Which of these 13 crystals of space group Cmmm has a mean nearest-neighbour distance of 2.4159 Å, give or take 0.0300 Å? One candidate at a time, MACE-MPA-0 calculations in MACE answer that. For all candidates, the mean atomic mass is known beforehand:

| candidate | mean atomic mass (u) |
|---|---|
| ScAsO4 | 31 |
| HfSnS4 | 71 |
| W2MoS6O3 | 59 |
| TaMo5 | 110 |
| Ir3WO8 | 74 |
| Ba2SrTi3O9 | 43 |
| NbW7 | 172 |
| GdCo4Ni | 75 |
| LaSn2 | 125 |
| Ta5NbC6 | 89 |
| CeNi4Si | 67 |
| Cu3Ir | 96 |
| Ni5Ge3 | 64 |

To pick the next candidate, it helps that earlier results for crystals of space group Cmmm show the mean nearest-neighbour distance mostly rising with the mean atomic mass: a higher mean atomic mass tends to mean a larger mean nearest-neighbour distance. First up is NbW7, which gives 2.7465 Å. To bring the value down, LaSn2 is next, as its mean atomic mass is lower (125 u). The result is 3.2268 Å. Here LaSn2 breaks the rule of thumb, moving away from the target, so more than mean atomic mass matters. With the last result too high, Ba2SrTi3O9 follows (mean atomic mass 43 u, which is lower), and it gives 2.1591 Å. From a linear estimate, the target should be near a mean atomic mass of 63 u. Among the remaining crystals, Ni5Ge3 (64 u) is closest and gives 2.4298 Å. It falls within the tolerance, so the crystal has been found.